Finding the pressure that gives CuBiSeO (P4/nmm) the wanted minimum optical phonon frequency

The question for CuBiSeO (P4/nmm) is at which pressure its minimum optical phonon frequency reaches 57.0 cm⁻¹, within 1.0 cm⁻¹. I am answering it with PET-OMat-S+D3(BJ) calculations in UPET 0.3.1. I can only run calculations at the following settings: 0, 4, 8 and 16 GPa.

My first calculation was at 16 GPa. The result is 81.8 cm⁻¹. Since the first value, taken at one end of the available settings, was too high, the remaining candidates all lie on a single side. Next comes 8 GPa, and it gives 69.0 cm⁻¹.

Fitting a line to the last two runs puts the target at about 0.5 GPa, so I went to 0 GPa as the nearest setting. It gives 57.3 cm⁻¹. This is within the tolerance, so I stopped the search after three runs.